**Band gap of Ca2ZnN2 (I4/mmm) as a function of biaxial strain in the (001) plane**

This run series determines the biaxial strain in the (001) plane at which the band gap of Ca2ZnN2 (I4/mmm) reaches 1.83 eV, within 0.01 eV. Each run is an HSE06@PBE calculation in GPAW 26.7.0. The structures used here come from a prior relaxation with PBEsol. The available settings are limited to -0.8, 0, +0.8 and +1.6 %.

The first run is at +0.8 %. It gives 1.87 eV.
Since the value is too high, the setting has to change. Which way to change it is unknown after one run. The run at 0 % gives 1.82 eV.
This value lies within the tolerance. The search is complete after two runs.